The search seeks, among 10 films that contain scandium, one with an ionisation energy of 3.584 eV to within 0.080 eV, calculating each candidate in turn with PBEsol in VASP.

From earlier calculations, the candidates have the following band gaps.

| candidate | crystal structure | film | band gap (eV) |
|---|---|---|---|
| MgScGaO4(11-20) | R3m | 6.6 Å | 3.24 |
| Li2ScInO4(100) | I-4m2 | 8.5 Å | 2.61 |
| YSc2In3N6(100) | C2/m | 13.9 Å | 1.39 |
| Sc2InCu3O6(11-20) | – | 10 Å, In at the surface | 0.98 |
| ScAlP2(11-20) | P3m1 | 6.0 Å | 1.08 |
| YSc4N5(100) | I4/m | 10.8 Å | 0.22 |
| La2ScAlO6(11-20) | R-3 | 8.3 Å | 3.59 |
| Sc2GeTe4(100) | I-4m2 | 11.7 Å | 0.46 |
| CaSc2ZrO6(010) | P2_1/c | 7.7 Å | 3.68 |
| ScAlN2(010) | Pmmn | 6.5 Å | 1.14 |

Earlier results for films that contain scandium show that those with a larger band gap mostly have a higher ionisation energy, which guides the choice of candidates. Starting with YSc2In3N6(100), the result is 4.397 eV. To lower the result, YSc4N5(100), with a smaller band gap of 0.22 eV, is calculated next: 3.529 eV. This meets the target of 3.584 eV within the tolerance, so the crystal is the one looked for.